My aim was to find a crystal among 11 crystals of space group Pm with a Young's modulus of 275.6 GPa, allowing a deviation of 9.0 GPa. Each candidate was calculated separately with PET-MAD-S 1.6 in UPET.

From earlier calculations, I already knew the volume per atom of each candidate. These values are listed here:

| candidate | volume per atom (Å³) |
|---|---|
| Cu2SeC2SN2 | 18.1 |
| Ga2Tl2SeS3 | 24.2 |
| Cu4BiAs2PS4 | 20.0 |
| TiWMo2Ge8 | 15.8 |
| HfNb3Si4 | 15.6 |
| Ga6Sb3As2P | 25.3 |
| Ga4In6SbAs3P6 | 25.2 |
| WMoSi3Ge | 13.7 |
| Zr3WSi4 | 16.5 |
| Si4GeSn3 | 25.8 |
| Al2GaIn3As4P2 | 24.7 |

Earlier results for crystals of space group Pm show that those with a larger volume per atom mostly have a lower Young's modulus. I used this to guide my choice.

1. I started with Al2GaIn3As4P2, which gave 85.7 GPa.
2. Since the result was below the target, I moved to a smaller volume per atom and tried Zr3WSi4 (16.5 Å³), which gave 225.7 GPa.
3. Because the result was too low, I looked for a smaller volume per atom and chose WMoSi3Ge at 13.7 Å³. I got 389.8 GPa.
4. Using the last two results for a linear estimate, I expected the target at a volume per atom of about 15.6 Å³. Among the remaining crystals, HfNb3Si4 with 15.6 Å³ was the nearest, and its result was 272.8 GPa.

So this is the crystal I was searching for, and I stopped at this point.